The aim is to locate the strain along [110] under uniaxial stress for which TaNbB2O8 (I-4m2) has an effective hole mass of 1.946 mₑ, accurate to 0.006 mₑ, and Quantum ESPRESSO calculations at the LDA level serve this purpose. Only the settings -1, 0, +1 and +2 % are accessible to the calculations, which restricts the comparison to these points.

The opening run is made at 0 % and returns 1.853 mₑ.
The first value undershoots, and to learn which way to proceed a run at +2 % is added, which gives 1.821 mₑ.
Reversing direction after a step the wrong way, the search continues at -1 % and obtains 1.942 mₑ.
This lies within the tolerance, and the search ended there.